We search 9 crystals of space group P6_3/mmc for one with a minimum direct gap of 4.48 eV, within 0.10 eV. One candidate at a time is calculated with PBEsol in the unnamed plane-wave code. Before choosing, we collect what is already known. Earlier calculations provide the shortest interatomic distance for each candidate:

```
candidate  shortest distance (Å)
MoS2                       2.380
BN                         1.444
WS2                        2.389
Al3BC                      2.004
K3Sb                       3.473
BaF2                       2.516
GaSe                       2.412
MoTe2                      2.688
Li2O2                      1.523
```

Among crystals of space group P6_3/mmc, a larger shortest interatomic distance mostly goes with a smaller minimum direct gap, as earlier results show. We use this to choose among the candidates.

We start with MoS2, which gives 1.79 eV. To raise the result, we choose a smaller shortest interatomic distance. The candidate Li2O2 (1.523 Å) gives 2.21 eV. The result is below the target. The next choice is a crystal with a smaller shortest interatomic distance: BN, at 1.444 Å. It gives 4.49 eV. This crystal meets the target of 4.48 eV within the tolerance. The search ends here, after three runs.